At which biaxial strain in the (010) plane does the density of Si6Ge3Sn7 (Pm) reach 4.692 g/cm³? A deviation of 0.020 g/cm³ is allowed. The runs use r2SCAN in VASP. The settings at which a calculation may be performed are restricted to -1.5, 0, +1.5 and +3 %.

The first result is 4.730 g/cm³. It comes from the run at 0 %. So far the result was too high. It is known that stretching a crystal usually lowers its density. That pointed to +1.5 % as the next setting. The run gave 4.633 g/cm³. Here the search stops without success. The results for 0 % and +1.5 % lie on either side of 4.692 g/cm³. No setting sits between these two. Neither result falls within the tolerance. Of the two, 0 % is closer, giving 4.730 g/cm³. A linear estimate places the target near +0.6 %.